**Biaxial strain in the (001) plane required for a given mean nearest-neighbour distance of Ta2VMoO8 (Cm)**

For Ta2VMoO8 (Cm), the biaxial strain in the (001) plane is sought at which the mean nearest-neighbour distance equals 1.929 Å within 0.001 Å. All runs use PET-OMat-S in UPET. Runs exist for -1, -0.5, 0, +0.5 and +1 % only.

A first calculation at 0 % returns 1.932 Å. The value so far is too high. Since stretching a crystal usually moves its atoms apart, the next setting is -1 %, on the side this points to. It gives 1.926 Å.

A straight line through the last two runs reaches the target at about -0.50 %. The nearest available setting is -0.5 %, which gives 1.929 Å. The search is complete after three runs, since the result lies within the tolerance.